Calculations with rev-vdW-DF2 in CP2K were run for HfSnSe2S2 (Pm) to find the pressure giving a lattice parameter a of 5.824 Å, within 0.020 Å. Calculations were possible only at 0, 1, 2, 3 and 4 GPa, so the search was restricted to these settings.

At 1 GPa, the first calculation gave 5.875 Å.

So far the value had been too high. It is established that pressure usually shortens the lattice parameters, so 2 GPa was chosen for the next run, and it gave 5.780 Å.

No setting met the requirement. The neighbouring settings 1 GPa and 2 GPa gave results on either side of 5.824 Å, and both were outside the tolerance. 2 GPa came closest, at 5.780 Å, and linear interpolation placed the target at roughly 1.5 GPa.